Searching films that contain gallium for a target ionisation energy

The task is to find, among 13 films that contain gallium, one with an ionisation energy of 5.78 eV, to within 0.08 eV. Each candidate is calculated separately with PBE in GPAW. Before these calculations, the structures had been relaxed with another method, PBEsol.

Previous calculations provide the band gap of each candidate. They are listed in the table below.

```
candidate           crystal structure                     film  band gap (eV)
Ga2In2Sb3As(11-20)                  –   9 Å, As at the surface           1.06
AlGaO3(0001)                      R-3                   17.7 Å           3.84
Ga2InSb2As(11-20)                P3m1                    6.5 Å           0.18
Ga2O3(0001)                      R-3c                   11.2 Å           2.81
GaInO3(100)                         –  13 Å, In at the surface           1.91
GaN(110)                  zinc blende                   11.3 Å           1.67
Ga5As2P3(110)                       –  10 Å, As at the surface           0.86
Ga2InBiSb2(11-20)                P3m1                    4.5 Å           0.97
GaIn2AsP2(010)                   Imm2                   18.4 Å           0.85
Al4GaP5(100)                      I-4                    4.3 Å           0.72
Ga3As2N(10-10)                      –   10 Å, N at the surface           0.19
AlGaSbP(11-20)                   P3m1                    4.1 Å           1.61
Al2GaN3(010)                        –  14 Å, Al at the surface           2.34
```

Earlier data on films that contain gallium show a tendency that helps here. Those with a larger band gap mostly also have a higher ionisation energy, and the next candidate is chosen accordingly. The first calculation, for Ga2In2Sb3As(11-20), gives an ionisation energy of 4.88 eV. Since the result lies below the target, we turn to a crystal with a larger band gap. This is GaInO3(100), at 1.91 eV, and it gives 6.70 eV. A linear estimate through the last two results gives a band gap of about 1.48 eV. Next is AlGaSbP(11-20), with 1.61 eV, the closest among the remaining candidates. The result is 5.26 eV. The last two points, on a straight line, reach the target at a band gap near 1.72 eV. The nearest candidate still untried is GaN(110) (1.67 eV), which gives 5.79 eV. GaN(110) meets the target with 5.79 eV, after four runs.